The task is to find, among 12 crystals that contain hafnium, a crystal whose mean nearest-neighbour distance is 1.9493 Å, with a tolerance of 0.0300 Å. Each candidate is calculated in turn using SevenNet-0 in SevenNet. The table below gives the mean atomic mass of each candidate, which is known in advance.

| candidate | mean atomic mass (u) |
|---|---|
| Hf2GeO6 (P-3m1) | 58 |
| ZrHf2GeO8 (Cm) | 54 |
| Zr3HfSe8 (P-4m2) | 90 |
| Hf4Ta3NbRe4 (P2/m) | 175 |
| SrHf2PbO6 (Fm-3m) | 75 |
| Y3ScZrHfO10 (Cm) | 46 |
| HfNbO4 (I4_1/amd) | 56 |
| Hf2SiGeO8 (I-4m2) | 49 |
| Hf3PbO8 (Immm) | 73 |
| HfSiO4 (R-3m) | 45 |
| HfO2 (Pbca) | 70 |
| HfW3Mo2N6 (P-3m1) | 84 |

Among crystals that contain hafnium, a higher mean atomic mass has mostly gone together with a larger mean nearest-neighbour distance in earlier results, and this is used to choose among the candidates.

Starting with Hf3PbO8, we obtain a mean nearest-neighbour distance of 2.1008 Å. That is too high, so the next candidate is a crystal with a lower mean atomic mass: HfNbO4, whose mean atomic mass is 56 u. It gives 2.1912 Å. Contrary to the rule of thumb, HfNbO4 takes us further from the target. Clearly mean atomic mass is not the only factor, and we continue. As the result lies above the target, the next choice is Y3ScZrHfO10, with a lower mean atomic mass of 46 u. It gives 2.1204 Å. As the result lies above the target, the next choice is HfSiO4, with a lower mean atomic mass of 45 u. It gives 1.9518 Å. This is the crystal that was sought, so the search stops after four runs.